Which biaxial strain in the (001) plane gives SiO2 (C222_1) an in-plane stress of 0.3 GPa, within 0.1 GPa? Calculations with r2SCAN in the unnamed plane-wave code settle this. The workflow accepts only -1, -0.5, +0.5 and +1 % as settings, so the answer has to come from this list.

Our first run uses +1 % and returns 0.6 GPa. So far the result is too high. We know that more stretching needs more tensile stress, so the next run uses +0.5 % and gives 0.3 GPa. That is close enough to the target of 0.3 GPa, and the search ends.